# Matching a target mean nearest-neighbour distance within a set of crystals that contain palladium

Among 11 crystals that contain palladium, one with a mean nearest-neighbour distance within 0.0100 Å of 2.6567 Å is sought. Calculations are performed with PBEsol in VASP for a single candidate at a time.

The candidates are listed below together with their mean atomic mass, which is known beforehand.

| candidate | mean atomic mass (u) |
|---|---|
| ZrNiPd2Ge4 (Pm) | 81.7 |
| MnFe2Ni7Pd2 (Pmm2) | 65.9 |
| Al5Pd (I4/mcm) | 40.2 |
| NiCu4Pd7Sn4 (P-43m) | 95.8 |
| Ni6Pd2Si7Ge (Pm) | 52.1 |
| NiPdPt2Ge4 (Pm) | 105.7 |
| Au5Pd3Sn8 (P-3m1) | 140.9 |
| Pd2SiGe (P4/mmm) | 78.4 |
| MgPdTe4 (P2_1/c) | 106.9 |
| FeNi2Pd (P4/mmm) | 69.9 |
| ZnAlPdPt5 (I2_12_12_1) | 146.8 |

The choice of candidates is guided by earlier results for crystals that contain palladium, in which a higher mean atomic mass mostly accompanies a larger mean nearest-neighbour distance.

The search begins with Pd2SiGe, which gives 2.6131 Å. The value is below the target. A higher mean atomic mass is therefore sought, and NiCu4Pd7Sn4 (95.8 u) is calculated next, giving 2.6540 Å. It is thus the crystal that was sought, and the search ends here.